The pressure at which Si7Ge (Pmm2) attains a given band gap

The question is at which pressure the band gap of Si7Ge (Pmm2) reaches 0.483 eV, within 0.004 eV. Calculations with PBE in FLEUR provide the answer. The underlying structures are those obtained from an earlier relaxation with PBEsol. Only the settings 0, 1, 2, 3 and 4 GPa can be examined, as the runs are restricted to these values.

The value obtained at 0 GPa, the starting point, is 0.527 eV.
With the first run placed at one end of the range of settings and its result too high, the remaining candidates all lay on one side, and the following run, at 2 GPa, gave 0.486 eV.
That result falls within the tolerance, which brought the search to an end.